**Search over the biaxial strain in the (111) plane for a target minimum direct gap in CdS (zinc blende)**

For CdS (zinc blende), the biaxial strain in the (111) plane required for a minimum direct gap of 1.354 eV within 0.010 eV is located by successive SCAN runs in GPAW. All structures had been relaxed with r2SCAN prior to these calculations. Calculations are available only at the following settings: 0, +1, +2 and +3 %.

An initial run at 0 % gives 1.425 eV. With the first result, obtained at the end of the range, exceeding the target, the remaining candidates all lie on one side. +1 % follows and yields 1.351 eV. This meets the target of 1.354 eV within tolerance, and the search stops.